Films with (100) faces that contain tin: selection by surface energy

Among 10 films with (100) faces that contain tin, one is sought whose surface energy equals 0.321 J/m² within 0.040 J/m². Each candidate is calculated in turn with PBE in Quantum ESPRESSO. For each candidate, the mean nearest-neighbour distance has already been calculated. These values are given in the table that follows.

```
candidate,crystal structure,film,mean nearest-neighbour distance (Å)
SrSnN2(100),P4/nmm,8.0 Å,2.19
HfSnO4(100),Cmmm,6.8 Å,2.01
SnSiO4(100),Pmn2_1,4.5 Å,1.74
GeSnO4(100),Pmn2_1,7.7 Å,1.91
CuAgAu2Sn2(100),Immm,4.0 Å,2.72
SnBi(100),I-4m2,15.5 Å,3.17
BaSn2PbO6(100),I-42m,8.8 Å,2.15
Sn(100),I4_1/amd,5.9 Å,2.97
TiSnO4(100),I-4m2,5.8 Å,1.93
PdPtSn8(100),C222,6.5 Å,2.78
```

Among films with (100) faces that contain tin, a larger mean nearest-neighbour distance has mostly gone with a lower surface energy in earlier results, and the search makes use of this. The first calculation is made for GeSnO4(100) and yields 1.627 J/m². Since the result is above the target, a crystal with a larger mean nearest-neighbour distance is chosen next. This is SnBi(100), whose mean nearest-neighbour distance is 3.17 Å, and its result is 0.248 J/m². A straight line through the last two results places the target at a mean nearest-neighbour distance of about 3.10 Å. Of the remaining candidates, Sn(100) comes nearest, with 2.97 Å, and it gives 0.333 J/m². This is close enough to the target of 0.321 J/m², and the search among the crystals ends here.